### Searching crystals of space group I4/mmm that contain iridium for a target density of states near the Fermi level

Target: a density of states near the Fermi level of 0.48 states/eV per atom, within 0.04 states/eV per atom, among 10 crystals of space group I4/mmm that contain iridium. Candidates were calculated one by one with PBE in SIESTA.

Each candidate's mean atomic mass, already known, is given below.

| candidate | mean atomic mass (u) |
|---|---|
| Co2IrSi6 | 53.2 |
| IrRe3 | 187.7 |
| ZnIr2C2 | 94.8 |
| Al6Ir | 50.6 |
| Al2CoIr | 76.3 |
| Rh2IrSn | 129.2 |
| PtRhIr2 | 170.6 |
| ZnGa2Ir2 | 117.9 |
| NiCuIr2 | 126.7 |
| Sr2IrO4 | 61.6 |

Going by earlier results for crystals of space group I4/mmm that contain iridium, candidates with a higher mean atomic mass should mostly have a higher density of states near the Fermi level, so the choice is made on that basis.

For PtRhIr2, the first candidate, the density of states near the Fermi level is 1.36 states/eV per atom. Too high. A lower mean atomic mass should help, so Al2CoIr (76.3 u) comes next, giving 0.41 states/eV per atom. A straight line through the last two results puts the target at a mean atomic mass of about 83.2 u. Of those left, ZnIr2C2 comes nearest (94.8 u), and it gives 0.23 states/eV per atom. With ZnIr2C2 the result drifted away from the target, against expectation from the mean atomic mass. So the mean atomic mass is not all that counts, and we went on. Since the value falls short, we chose ZnGa2Ir2, with a higher mean atomic mass of 117.9 u, and obtained 0.49 states/eV per atom. This is the crystal sought, so the search ends here.